This search looks for the biaxial strain in the (100) plane that brings the band gap of Na2PtH4 (I4/mmm) to 2.059 eV, to within 0.005 eV, using PBEsol calculations in VASP. Calculations can be performed at -3, -1.5, 0, +1.5 and +3 % only.

Starting at +3 %, the run returns 1.989 eV. With the first run at an end of the range and its value too low, only one direction is left to explore. The workflow continues with +1.5 %: 2.012 eV. The last two runs define a straight line that meets the target at about -1.6 %. The nearest possible setting, -1.5 %, yields 2.059 eV. With this result inside the tolerance, the workflow finishes after three runs.